Screening crystals of space group R3m by minimum direct gap

Our goal is a minimum direct gap of 3.42 eV, within 0.07 eV, among 9 crystals of space group R3m. We run PBE in SIESTA on one candidate at a time.

We already know the mean atomic mass of all candidates. Here it is:

| candidate | mean atomic mass (u) |
|---|---|
| ScInCdO4 | 48 |
| Si4GeC5 | 25 |
| ZnAlInO4 | 39 |
| MgSnO2 | 44 |
| YSc3InN5 | 41 |
| Ga3InP4 | 56 |
| Mg4CdS5 | 37 |
| Be3CdTe2S2 | 57 |
| Hf4SeS7 | 85 |

For crystals of space group R3m, earlier results suggest that the mean atomic mass and the minimum direct gap move in opposite directions: a higher mean atomic mass mostly means a smaller minimum direct gap. The choice of candidate follows this rule.

Our first candidate, ZnAlInO4, gives a minimum direct gap of 1.84 eV. That is too low, so we move to a crystal with a lower mean atomic mass: Si4GeC5, at 25 u. It gives 3.41 eV. This is the one we were looking for, found after two runs.